Using revTPSS in VASP 6.6.1, we look for the thickness of a film with (110) faces at which the minimum direct gap of InN (zinc blende) equals 1.22 eV to within 0.04 eV. The structures used here were not relaxed with the same method: they had been relaxed with PBE beforehand. Keep in mind that calculations are available only at 3.6, 5.4, 7.1 and 8.9 Å, so the answer has to be one of these settings.

The first run, at 8.9 Å, gives 0.50 eV. A value that is too low at an extreme setting leaves only one direction open. Accordingly, 5.4 Å was examined next, and it gave 0.77 eV. Continuing in the same direction to 3.6 Å, we find 1.21 eV. That is close enough to the target of 1.22 eV, and the search ends after three runs.